**The effective electron mass of crystals of three elements and the choice of a candidate**

The search is for a crystal among 8 crystals of three elements whose effective electron mass is 3.015 mₑ, within 0.050 mₑ. Candidates are calculated one at a time with AM05 in SIESTA. All structures used here had first been relaxed with r2SCAN.

Earlier calculations give the band gap of each candidate, as listed below.

| candidate | structure | band gap (eV) |
|---|---|---|
| In2Sn3O6 | I4/mmm | 0.31 |
| HfZnN2 | I4_1/amd | 1.04 |
| Ba3SeS2 | P-3m1 | 2.28 |
| WPbO4 | P2_13 | 4.44 |
| TiGeO4 | P312 | 3.85 |
| BaTiO3 | cubic perovskite | 1.72 |
| SiGeO4 | P6_3mc | 4.36 |
| SnSiO4 | P6_3mc | 2.94 |

Earlier results for crystals of three elements show that those with a larger band gap mostly have a larger effective electron mass. This relation guides the choice among the candidates. First, In2Sn3O6 is calculated. Its effective electron mass comes out as 0.333 mₑ. This is too low, so a crystal with a larger band gap comes next: WPbO4, with a band gap of 4.44 eV. It gives 3.000 mₑ. It is thus the crystal that was looked for.